# Al2O3 (R-3c): search over pressure for a target change in volume per atom

Task: find the pressure at which the change in volume per atom of Al2O3 (R-3c) reached −1.945 %, within 0.300 %. Calculations were run with vdW-DF-C09 in SIESTA 5.4.2. Runs were possible only at 5, 10, 15 and 20 GPa.

First run at 10 GPa: −3.934 %. Since the value was too low and one run gave no direction, the next run was placed at 5 GPa. Result: −2.056 %. That met the target within the tolerance. The search was closed after two runs.